# Looking through crystals of three elements for a set volume per atom

Which of 16 crystals of three elements has a volume per atom of 16.13 Å³, within 0.60 Å³? The volume per atom is calculated with PBE in VASP 6.6.1, one candidate at a time. For every candidate, the mean atomic mass is already known:

| candidate | mean atomic mass (u) |
|---|---|
| Ni3SiB (I4/mcm) | 42.99 |
| ZrHfO4 (P-4m2) | 55.62 |
| MgMnS2 (Cm) | 35.84 |
| TmCo4B (P6/mmm) | 69.25 |
| Sc4Zr3O12 (R-3) | 33.97 |
| La4Ni3O8 (I4/mmm) | 57.31 |
| CaNiF3 (cubic perovskite) | 31.15 |
| YCoPb5 (P4/mmm) | 169.12 |
| Ca3Ni4Bi8 (Pbam) | 135.12 |
| CdZnS2 (Pmc2_1) | 60.48 |
| HfMoO5 (I4mm) | 50.63 |
| LaAlGe (P-6m2) | 79.51 |
| Ta3FeB8 (P6/mmm) | 57.10 |
| NbCrO4 (I4_1md) | 34.82 |
| MgAg3C (Pm-3m) | 71.99 |
| CoNiGe2 (Pmc2_1) | 65.72 |

Among crystals of three elements, a higher mean atomic mass usually goes with a larger volume per atom. The search uses this as a guide.

The first calculation is for NbCrO4. It yields 11.06 Å³.

The result falls short. We turn to a crystal with a higher mean atomic mass: TmCo4B, at 69.25 u. Its result is 12.16 Å³.

This is below the target. A candidate with a higher mean atomic mass should help, and LaAlGe has one, at 79.51 u. Its result is 23.71 Å³.

A straight line through the last two results puts the target at a mean atomic mass of about 72.78 u. Of the candidates left, MgAg3C comes nearest, at 71.99 u. It gives 16.47 Å³.

That makes this crystal the answer. It took four runs to find it.